Calculations with VASP 6.6.1 at the HSEsol level are applied to 11 crystals that contain aluminium, one at a time, to find a crystal whose band gap is 1.2 eV within 0.2 eV. The geometries entering these calculations stem from an earlier relaxation with PBE.

The mean atomic mass of every candidate is already known and is listed in the following table.

| candidate | mean atomic mass (u) |
|---|---|
| ScAl2N3 (Cm) | 23.5 |
| LaAlO3 (P6_3/mmc) | 42.8 |
| Al3GaP4 (P-43m) | 34.3 |
| AlB5N6 (R3) | 13.8 |
| Al2GaInN4 (P3m1) | 36.8 |
| Sc5AlN6 (R3) | 28.0 |
| Al8Sb3As5 (Cm) | 59.7 |
| Al3As2PO12 (C2) | 25.2 |
| YAlBi2O6 (P4/mmm) | 63.0 |
| AlGa3P4 (P-43m) | 45.0 |
| AlIn3N4 (P-43m) | 53.4 |

Among crystals that contain aluminium, earlier results indicate that a higher mean atomic mass mostly goes together with a smaller band gap, which served as a guide in selecting the next candidate.

The first candidate is Al3As2PO12, whose band gap comes out as 5.9 eV.

As the result exceeds the target, the search turns to a crystal with a higher mean atomic mass, namely YAlBi2O6 (63.0 u), and obtains 0.7 eV.

The linear estimate points to a mean atomic mass of about 59.4 u, and among the crystals still available Al8Sb3As5, at 59.7 u, lies closest. It gives 1.3 eV.

This value matches the target of 1.2 eV within the tolerance, so this crystal is the one sought.